Adjustment of biaxial strain in the (100) plane to meet a minimum direct gap specification for CdCu2SiTe4 (I-42m)

This memo reports a search for the biaxial strain in the (100) plane at which CdCu2SiTe4 (I-42m) has a minimum direct gap of 1.137 eV, to within 0.009 eV. All runs use HSE06 in VASP 6.6.1. Runs are available only at -4.5, -3, -1.5 and 0 %.

The first run, at −3 %, gives 1.219 eV. Too high. With only one point the direction is unclear, so −1.5 % was tried next, giving 1.274 eV.

From the last two points, a linear estimate places the target at about −5.2 %. The run at −4.5 %, the closest setting, returns 1.137 eV. Since this is within tolerance, the search ends after three runs.